Calculations with MACE-MPA-0 in MACE are made, one candidate after another, to find which of 12 crystals that contain aluminium reaches a bulk modulus of 118 GPa within 3 GPa. Previous calculations have established the mean nearest-neighbour distance of all candidates. The values are collected in the table that follows.

```
candidate     structure  mean nearest-neighbour distance (Å)
AlAuSe2            P3m1                                 2.46
AlGa2In2Sb5          Cm                                 2.72
Al2Ga3InP6           Cm                                 2.39
MgZnAlCuTe4         I-4                                 2.67
TaAlO4         I4_1/amd                                 1.80
TiAl2Ag          P4/mmm                                 2.79
GaAlSb2            P3m1                                 2.69
Al2In4Sb3As3         C2                                 2.61
Al3InAs2N2         P3m1                                 2.08
AlNi2As          Pmc2_1                                 2.36
Al2CS               R3m                                 2.04
Al2GaAs3             Cm                                 2.48
```

For crystals that contain aluminium, previous results indicate that the bulk modulus is mostly lower where the mean nearest-neighbour distance is larger. The choice of the next candidate is based on this trend.

TaAlO4 is calculated first and gives 236 GPa. As the result exceeds the target, the next candidate should have a larger mean nearest-neighbour distance. Al2GaAs3, with 2.48 Å, gives 78 GPa. On a linear estimate from the two most recent results, the target corresponds to a mean nearest-neighbour distance near 2.31 Å. The closest remaining candidate is AlNi2As, at 2.36 Å. Its result is 120 GPa. This crystal therefore meets the requirement, and the search ends.